Worked solution: matching the effective electron mass of W2MoSe2S4 (single layer) by choice of biaxial strain in its plane

I search for the biaxial strain in its plane at which the effective electron mass of W2MoSe2S4 (single layer) comes to 0.332 mₑ, accepting a deviation of 0.006 mₑ. Each run is a PBEsol calculation in GPAW with local orbitals. For the calculations, I am limited to 0, +1, +2 and +4 %.

I start at 0 %, which gives 0.454 mₑ. Starting from the extreme setting gave a value that is too high, so I move inward to +2 %. The result is 0.364 mₑ. The last step went the right way but not far enough, so I go on to +4 %. It gives 0.334 mₑ. The result lies within the tolerance, and I end the search.

The table below lists every run I made, in the order I made them.

| strain (%) | electron mass (mₑ) |
|---|---|
| 0 | 0.454 |
| 2 | 0.364 |
| 4 | 0.334 |